Calculations with PET-OMat-S in UPET 0.3.1 are used to find the biaxial strain in the (001) plane that brings the mean nearest-neighbour distance of MgZnO2 (Cm) to 1.998 Å, within 0.001 Å. Calculations are available only at the following settings: -1.6, -0.8, 0, +0.8 and +1.6 %.

At -0.8 %, the first run yields 1.987 Å.

Because stretching a crystal usually moves its atoms apart and the value so far is too low, +0.8 % is the setting to try next. It gives 1.998 Å.

The value falls inside the tolerance around the target, 1.998 Å, and the search ends.